Sought: the biaxial strain in the (111) plane that gives Sn (diamond) a volume per atom of 35.91 Å³, within 0.08 Å³. All runs were made with r2SCAN in VASP. No settings other than -1, 0, +1 and +2 % were considered in the calculations.

First, a run at 0 % is performed, giving 35.42 Å³. The next run used +2 %, which gave 36.44 Å³. This setting was chosen on the side indicated by physics, since stretching a crystal usually gives it more volume and the preceding value was too low. The target is estimated at about +1.0 % by a straight line through the two latest runs. The nearest setting that can be used is +1 %, and it gives 35.92 Å³. This value lies within the tolerance, so the search was concluded after three runs.